At which share of Sn replaced by Ge does the volume per atom of Sn2Sb (P2) come to 21.91 Å³, within 0.10 Å³? PET-OMAD-S calculations in UPET 0.3.1 were used to find out. The calculations could be set up at 0, 12.5, 62.5, 87.5 and 100 % and at no other settings.

The search started at 0 %, which gave 27.29 Å³.
Since the first run was already at the limit of the range and gave too high a value, the remaining settings all lay in one direction. 62.5 % was selected next. Result: 23.73 Å³.
A linear estimate from the last two results put the target at about 94 %. The run was made at 100 %, the closest setting, and gave 21.55 Å³.
The target lay between the results at 62.5 % and 100 %, so 87.5 % was run next. It gave 22.28 Å³.
Between the neighbouring settings 87.5 % and 100 % the result crossed 21.91 Å³, but no available setting came within the tolerance. The best result was 21.55 Å³, from 100 %. A linear estimate placed the crossing near 94 %.